## Searching crystals of space group I-4 that contain oxygen for a given density

The task is to find, among 10 crystals of space group I-4 that contain oxygen, a crystal with a density of 4.7 g/cm³ within 0.2 g/cm³. We use PBEsol in VASP and treat the candidates one by one. The table below gives the known mean atomic mass of each candidate.

```
candidate   mean atomic mass (u)
SrCaHfNbO6                    50
ScAsO4                        31
Hf2SiGeO8                     49
AgAuRe2O8                     67
YV2AlO8                       29
Zr2HfSnO8                     51
YNbSi2O8                      30
AlBiO4                        50
MgZnNi4O8                     32
Li4VO4                        16
```

Earlier results for crystals of space group I-4 that contain oxygen show that those with a higher mean atomic mass mostly have a higher density. This guides the choice of candidates.

We begin with MgZnNi4O8, which gives 5.5 g/cm³. We are above the target and move to YV2AlO8, whose mean atomic mass of 29 u is lower. This gives 4.6 g/cm³. Here the result agrees with the target of 4.7 g/cm³, which identifies this crystal as the one sought.